### Searching crystals that contain oxygen for a target density

Out of 11 crystals that contain oxygen, we look for one with a density of 8.465 g/cm³, within 0.200 g/cm³, and compute the density one candidate at a time with LDA in GPAW 26.7.0.

We already know the mean atomic mass of every candidate, so we list it here:

```
candidate         structure  mean atomic mass (u)
AlGa3O6                  R3                 33.21
Lu2Si2O7               C2/m                 47.10
Al2CoO4              spinel                 25.27
ZrHf3O8               P-4m2                 62.89
BeO             zinc blende                 12.51
KNbO3      cubic perovskite                 36.00
InPb2SbO6            P4/mmm                 74.70
HfO2               I4_1/amd                 70.16
CaCeCuO4               Aem2                 43.96
TiSi3O8                Pmmm                 21.68
TiPbSO2              P4/mmm                 63.83
```

Earlier results for crystals that contain oxygen show that those with a higher mean atomic mass mostly have a higher density. We use that to pick which candidate to try. We begin with KNbO3 and get 4.897 g/cm³. That lands too low. We choose HfO2, which has a higher mean atomic mass of 70.16 u, and get 8.575 g/cm³. Here we find it: this is the crystal we are after.